For AlGa2InO6 (R3), we look for the biaxial strain in the (0001) plane that brings the minimum direct gap to 2.653 eV, allowing a deviation of 0.010 eV, and we do so by running PBE calculations in Quantum ESPRESSO. Here the choice is limited: a run can be performed at -3, -2, -1 and 0 %, and at no other setting.

The first run, at −2 %, gives 2.745 eV. Since the result is too high and one point does not reveal the direction, we try −1 % next and obtain 2.654 eV. That falls within the tolerance, so no further runs are needed, and the search is complete after two runs.